Which of 15 crystals that contain copper has a transverse speed of sound of 2.43 km/s, within 0.04 km/s? We calculate the transverse speed of sound one candidate at a time with EAM in LAMMPS 22 Jul 2025. For each candidate, we already know the mean nearest-neighbour distance from previous calculations. The table collects these values.

| candidate | structure | mean nearest-neighbour distance (Å) |
|---|---|---|
| NiCuPt | P3m1 | 2.53 |
| NiCu2Au | P2/m | 2.60 |
| TiCu4Ag | F-43m | 2.59 |
| CoCu2Ag2 | R3m | 2.64 |
| CuAg | P3m1 | 2.61 |
| CoCu2 | C2/m | 2.52 |
| Co3NiCu2 | Cm | 2.50 |
| CoCu5 | C2/m | 2.54 |
| Fe2NiCu4Pt | Amm2 | 2.51 |
| Cu7Au | P-6m2 | 2.59 |
| Cu3AgPt2 | Amm2 | 2.62 |
| Co2NiCu | P2/m | 2.51 |
| CoNiCu2 | P4mm | 2.50 |
| Ti2Al2Cu | R3m | 2.78 |
| Cu2AgPt | P2 | 2.64 |

Earlier results for crystals that contain copper suggest a rule of thumb. If the mean nearest-neighbour distance is larger, the transverse speed of sound is mostly lower, and this steers the search. For CoNiCu2, the first candidate, we get 2.69 km/s. This is too high, so we move to a crystal with a larger mean nearest-neighbour distance: CoCu5, with 2.54 Å. It gives 2.44 km/s. So this crystal is the one we look for, found after two runs.